# Crystals of space group P3m1 screened for a target minimum optical phonon frequency

Target: minimum optical phonon frequency of 68 cm⁻¹, within 6 cm⁻¹, among 15 crystals of space group P3m1. Method PET-OMat-S, program UPET 0.3.1, one candidate per run.

Earlier calculations give the bulk modulus of all candidates. They are collected in the following table.

| candidate | bulk modulus (GPa) |
|---|---|
| Al3Ga2InP6 | 74.4 |
| AlGa2In3P6 | 66.7 |
| V3Ga2WC2 | 175.3 |
| Hg3TeS2 | 40.8 |
| TiVCN | 274.5 |
| Ta2CrMoN4 | 212.1 |
| NiIrRu | 264.3 |
| Mg4Cd4Te7Se | 35.5 |
| EuSiN2 | 113.6 |
| Hf3NbFe8 | 111.5 |
| MgHg5S6 | 49.9 |
| AlIn2P2N | 77.2 |
| Cd2TeSe | 38.6 |
| Ti2CoCuSn2 | 104.6 |
| Hf3Nb3CN5 | 262.2 |

For crystals of space group P3m1, a higher bulk modulus has mostly been found together with a higher minimum optical phonon frequency in earlier results. The next candidate was selected on this basis.

For EuSiN2, taken first, the minimum optical phonon frequency is found to be 157 cm⁻¹.

The value exceeds the target. A lower bulk modulus is chosen, that of Mg4Cd4Te7Se (35.5 GPa), giving 31 cm⁻¹.

Linear estimate: bulk modulus about 58.4 GPa. The closest remaining candidate is AlGa2In3P6, at 66.7 GPa. Result: 38 cm⁻¹.

Below target, hence a candidate with a higher bulk modulus: Hf3NbFe8 (bulk modulus 111.5 GPa) gives 70 cm⁻¹.

This result meets the target of 68 cm⁻¹, so the crystal sought has been found, after four runs.